Target: a strain normal to the plane of -2.0 % for CaPd4O8 (R-3m), within 0.3 %. The setting varied is biaxial strain in the (0001) plane, and the strain normal to the plane is calculated with MACE-MPA-0 using MACE. Runs are available only at -3, -1.5, +1.5 and +3 %.

The first run, at +1.5 %, gives -1.0 %.
At this stage the value is too high. Given that a crystal that is stretched in a plane usually gets thinner across it, +3 % is the setting to try. It returns -2.0 %.
The result meets the target (-2.0 %) within tolerance. Search complete.